We seek the biaxial strain in the (0001) plane at which Al2Ni2Cu3 (R3m) attains a volume per atom of 12.02 Å³, within 0.02 Å³, using PET-OMat-S calculations in UPET 0.3.1. Calculations are, however, available only at -3, -2, -1 and 0 %, so the answer must be drawn from these settings alone.

Starting at 0 %, one obtains 12.36 Å³. It is known that stretching a crystal usually gives it more volume. As the result obtained so far is too high, the search moves accordingly to -2 %, where the value is 12.03 Å³. With the target met to within the tolerance, nothing further is required.